Locating a crystal with a given density of states near the Fermi level among crystals of space group I4/mmm

For 12 crystals of space group I4/mmm, a density of states near the Fermi level of 0.339 states/eV per atom is sought, within 0.020 states/eV per atom. One candidate at a time is calculated, using HSE06 in VASP. Relaxation of the structures was done beforehand, with r2SCAN.

For each candidate, the mean atomic mass is known in advance. The values are as follows.

```
candidate  mean atomic mass (u)
BaPt2B2                  109.82
ZrTi2N3                   38.16
KN2                       22.37
Ta3NbRu4                 130.00
Ta2Ag3                   137.10
Ta2Al3                    88.57
Ba2IrO4                   75.84
Ta2Cu3                   110.51
P2SeO2                    34.58
NbPb2O4                   81.61
Nb3Au2                   134.53
NbAl3                     43.46
```

Among crystals of space group I4/mmm, a higher mean atomic mass has mostly been found together with a higher density of states near the Fermi level. The choice of candidates is guided by this. The first choice is ZrTi2N3, with a result of 0.285 states/eV per atom. The result is too low. A higher mean atomic mass is therefore sought. Ba2IrO4 is chosen (75.84 u), and it gives 0.350 states/eV per atom. This is the crystal that was looked for, and the search ends.